**Search over pressure for a wanted volume per atom of WMoO6 (P4cc)**

For WMoO6 (P4cc), the pressure was sought at which the volume per atom equals 12.67 Å³, within 0.05 Å³. The answer was obtained from PBEsol calculations in VASP. No runs can be made at settings other than 0, 2.5, 5 and 7.5 GPa.

The search was started at 0 GPa, where 13.47 Å³ was obtained. It is known that pressure lowers the volume per atom. With the current value too high, the search was therefore moved to 2.5 GPa, where 13.02 Å³ was found.

By a linear estimate through the last two runs, about 4.4 GPa would be needed. At 5 GPa, the nearest setting available, 12.70 Å³ was obtained. The target of 12.67 Å³ is met within the tolerance, so no further runs were needed.

For reference, the runs are collected in the table below, in order of execution.

| pressure (GPa) | volume per atom (Å³) |
|---|---|
| 0 | 13.47 |
| 2.5 | 13.02 |
| 5 | 12.70 |